# Finding the pressure at which Ti2Al3Co (P4mm) reaches a set volume per atom

I want the pressure at which Ti2Al3Co (P4mm) has a volume per atom of 14.04 Å³, to within 0.04 Å³. The runs are WC calculations in SIESTA. I can only run the calculations at 0, 2.5, 5 and 7.5 GPa.

At 0 GPa the first run gives 14.57 Å³.

The last result is too high, and pressure lowers the volume per atom. I therefore chose 2.5 GPa as the next setting. Result: 14.29 Å³.

Drawing a straight line through the last two results, I expect the target near 4.7 GPa. I run the closest setting, 5 GPa, and get 14.05 Å³.

The result matches the target of 14.04 Å³ closely enough, so I end the search.